Volume per atom of TiO (P-62m) as a function of share of Ti replaced by Zr

Exercise: at which share of Ti replaced by Zr does the volume per atom of TiO (P-62m) reach 10.21 Å³, within 0.10 Å³? We answer this with r2SCAN calculations in the unnamed plane-wave code. Consider only 0, 16.7, 50, 83.3 and 100 %, since runs at any other setting are not possible here.

Start with 100 %. The result is 12.87 Å³. At the outermost setting the value is too high. The remaining candidates all lie on one side, and the next is 50 %. This run gives 11.65 Å³. The last step went the right way but not far enough. The next run is at 16.7 %, further on, and gives 10.62 Å³. A straight line through the last two runs reaches the target at about 3 %. The nearest available setting is 0 %, which gives 10.26 Å³. The value is accepted. In total, four runs were made.